Of 13 crystals that contain tin, one was sought with a volume per atom of 13.845 Å³, within 0.700 Å³. The volume per atom was calculated candidate by candidate, using SevenNet-0 in SevenNet. The table gives the known mean atomic mass of every candidate.

```
candidate             structure  mean atomic mass (u)
In2Cd3SnO8                   Cm                  58.1
Rb2SnF6                   P-3m1                  44.8
HfSiSn2O8                  P3m1                  47.7
ZrSnO3         cubic perovskite                  51.6
ZrTiSnPbO6                 Pmm2                  56.1
MnSn3Te4                  Pm-3m                 115.2
CaGeSnO5                   C2/c                  38.9
ZnSnPb6Te5Se3              Amm2                 143.9
AlSn                  CsCl type                  72.8
Si3SnO8                    Imm2                  27.6
Ti3Sn                  P6_3/mmc                  65.6
Ba3HfSn2O9               P4/mmm                  64.8
CoAuSn8                    C222                 120.6
```

Earlier results for crystals that contain tin showed that those with a higher mean atomic mass mostly had a larger volume per atom. This guided the choice of candidates. The search began with ZrSnO3. Result: 14.766 Å³. The last result was above the target. Next was HfSiSn2O8, chosen for its lower mean atomic mass of 47.7 u, and it gave 26.178 Å³. Contrary to the guide, HfSiSn2O8 gave a result further from the target, which showed that the mean atomic mass was not all that counted. Search continued. Result too high. Moved to a lower mean atomic mass with Si3SnO8 (27.6 u): 9.131 Å³. Linear estimate from the last two results: target at a mean atomic mass of about 33.2 u. Closest remaining candidate was CaGeSnO5 (38.9 u). Result: 13.366 Å³. The value fell within the tolerance, so the search ended with this crystal.